Which biaxial strain in the (110) plane puts the mean nearest-neighbour distance of Al2Cu (I4/mcm) at 2.546 Å, allowing 0.002 Å either way? Runs with PET-OMat-S in UPET 0.3.1 provide the answer. Runs were possible at a fixed set of values, namely 0, +1, +2 and +3 %.

At 0 %, the first calculation yields 2.536 Å. The value stands too low at this point. Because stretching a crystal usually moves its atoms apart, the right move is clear. The search goes to +1 %. There it finds 2.546 Å. This result is close enough to the target of 2.546 Å. The search is over after two runs.